Target: a volume per atom of 25.64 Å³ for YPdBi (half-Heusler), within 0.02 Å³, to be reached by adjusting the strain along [110] under uniaxial stress. Runs use PBE in GPAW. Calculations are available at 0, +1, +2 and +3 % and at no other settings.

Run one is at 0 % and gives 25.30 Å³. Stretching a crystal usually gives it more volume. With the current value too low, that points to +2 %, which gives 25.52 Å³. Following a straight line through the last two runs, about +3.1 % should hit the target. At +3 %, the nearest setting available, the result is 25.64 Å³. The search ends with this run, as the result lies within the tolerance.